Among 11 crystals of space group P3m1, I searched for one with a maximum zone-centre phonon frequency without LO shift within 10 cm⁻¹ of 405 cm⁻¹, calculating the candidates one at a time with SevenNet-l3i5 in SevenNet 0.13.0. I start from the bulk moduli obtained in earlier calculations, which the table below gives for each candidate.

```
candidate    bulk modulus (GPa)
MgZnCdTe3                    36
TaSi2C3                     203
NbCrC                       211
Hf3CrMo2N6                  238
Al7Co4Ag3                   123
Cd4Hg2TeSe5                  41
VWC                         260
Si7Ge5                       82
In3AsPN                      62
Zn6TeS5                      63
TiAlCo8Mo2                  218
```

Among crystals of space group P3m1, earlier results show that those with a higher bulk modulus mostly have a higher maximum zone-centre phonon frequency without LO shift. I used this to guide the choice.

A first run for NbCrC gives 561 cm⁻¹.

Since the result is too high, the next candidate has a lower bulk modulus. I chose Al7Co4Ag3 (123 GPa), which gives 397 cm⁻¹.

I therefore take this crystal as the answer to the search, after two runs in total.